**The biaxial strain in the (0001) plane required for a chosen volume per atom in MoP (WC type)**

At which biaxial strain in the (0001) plane does the volume per atom of MoP (WC type) come to 13.653 Å³, to within 0.020 Å³? We answer this question with LDA calculations in CP2K 2026.2. The admissible settings for a run are -2.4, -1.6, -0.8 and 0 %. No other values can be treated.

Starting at 0 %, we obtain 13.969 Å³. Because stretching a crystal usually gives it more volume, a result that is too high tells us on which side of the current setting to look. The next run uses -0.8 % and yields 13.817 Å³. From a linear estimate based on the last two runs, the target should be reached at about -1.66 %. The run at -1.6 %, the nearest possible setting, gives 13.667 Å³. The result therefore meets the target within the tolerance. In total, three runs were needed.